There are 10 crystals of space group C2/m to choose from. We want a minimum direct gap of 0.8 eV, with a tolerance of 0.2 eV. CP2K computes one candidate at a time with revPBE+D3(BJ). The crystal structures were relaxed beforehand with PBEsol. The table below lists the known mean atomic mass of each candidate.

| candidate | mean atomic mass (u) |
|---|---|
| AlIn2Cu3O6 | 45 |
| La4GaCuO8 | 58 |
| Na2Cu2TeO6 | 36 |
| La4InCuO8 | 62 |
| MgSiO3 | 20 |
| Al3Cu2AgO6 | 34 |
| Al2O3 | 20 |
| Ga2O3 | 37 |
| La4AlCuO8 | 55 |
| Cu2Ag2TeO6 | 51 |

We limit the rule to crystals of space group C2/m. For these, earlier results show that a higher mean atomic mass mostly means a smaller minimum direct gap. The next candidate is chosen accordingly.

We start with MgSiO3. The result is 4.5 eV. The result lies above the target. So we move to a higher mean atomic mass. La4AlCuO8, with 55 u, gives 0.4 eV. The last two results define a straight line. It reaches the target at a mean atomic mass of roughly 52 u. The nearest candidate left is Cu2Ag2TeO6, at 51 u, which gives 0.8 eV. This matches the target of 0.8 eV. The crystal sought is found after three runs.